One candidate at a time, r2SCAN calculations in VASP are used to find which of 13 crystals that contain indium reaches a formation energy of -1.366 eV/atom, to within 0.060 eV/atom.

The volume per atom of each candidate, taken from earlier calculations, is listed below.

```
candidate             volume per atom (Å³)
InPd (CsCl type)                     17.53
In2Ru (Fddd)                         18.36
InSb (NiAs type)                     28.57
InAsO3 (R3m)                         15.63
In2AuBi (F-43m)                      25.41
Sc6Al3GaIn2N12 (P-1)                 10.74
GaInAu2O4 (C2/m)                     13.41
GaIn2Sb3 (P-3m1)                     26.67
YScInN3 (C2/m)                       12.97
AlIn4BBi4P2 (C222)                   29.75
Al2GaIn2N5 (I-4m2)                   12.52
GaInN2 (P3m1)                        13.51
AlInAsP (R3m)                        24.26
```

Previous results show that, for crystals that contain indium, the volumes per atom and formation energies mostly rise together: a larger volume per atom goes with a higher formation energy. The choice was made accordingly.

In2Ru is calculated first: -0.023 eV/atom. Above target, hence a candidate with a smaller volume per atom: Sc6Al3GaIn2N12 (volume per atom 10.74 Å³) gives -1.375 eV/atom. The crystal sought is therefore this one. No further candidates were examined.